### Finding the pressure at which ScTiN2 (P4/mmm) has the desired density

The aim is to find the pressure at which the density of ScTiN2 (P4/mmm) comes to 5.08 g/cm³, within 0.01 g/cm³. Calculations with LDA in GPAW are used for this. Calculations are possible at 0, 5, 10 and 15 GPa and at no other settings.

A first run is made at 10 GPa. It gives 5.26 g/cm³. As pressure raises the density, and the present result is too high, the setting 5 GPa lies on the appropriate side. Its run gives 5.18 g/cm³. The last two runs, joined by a straight line, point to about -1.2 GPa. At 0 GPa, the nearest setting available, the result is 5.09 g/cm³. This value meets the tolerance, and no further runs are needed.